**Crystals of space group P-3m1 selected by their band gap**

We ask which of 11 crystals of space group P-3m1 has a band gap of 2.4 eV, within 0.1 eV. The band gap is calculated with r2SCAN in VASP 6.6.1, one candidate at a time. The crystal structures entering these calculations had been relaxed with PBE+D3(BJ) in a prior step. The following table gives the mean atomic mass, already available for all candidates.

```
candidate   mean atomic mass (u)
Mo2Se3S                       77
ScAl2N3                       23
Ta2ZnS4                       79
Ti3TaSe8                      80
WSnS4                         72
VAg2F6                        42
GaInS2                        62
Zn2Ga2S5                      48
ZrTaS4                        67
CaLi2ZrO4                     26
Zr2Pt3Se10                   104
```

The choice of candidates is guided by earlier results for crystals of space group P-3m1, in which a higher mean atomic mass usually came with a smaller band gap.

Starting with ZrTaS4, we obtain a band gap of 0.0 eV. Being below the target, this result leads us to ScAl2N3, which has a lower mean atomic mass of 23 u. The calculation returns 2.4 eV. Since this result falls within the tolerance, this is the crystal that was sought, found after two runs.